At which strain along [001] under uniaxial stress does the uniaxial stress of TiNb2N3 (Immm) reach −3.654 GPa, within 0.400 GPa? We answer this with MACE-MPA-0 calculations in MACE. Only the settings -2, -1, +1 and +2 % are available for runs.

We start at +2 % and obtain 3.567 GPa. So far the result is too high. We know that more stretching needs more tensile stress. This points to +1 % as the next setting, which gives 1.771 GPa.

The linear estimate from the last two runs is about −2.0 %. We use the closest setting, −2 %, and get −3.481 GPa. The deviation from the target of −3.654 GPa is within the tolerance, so no further runs are needed.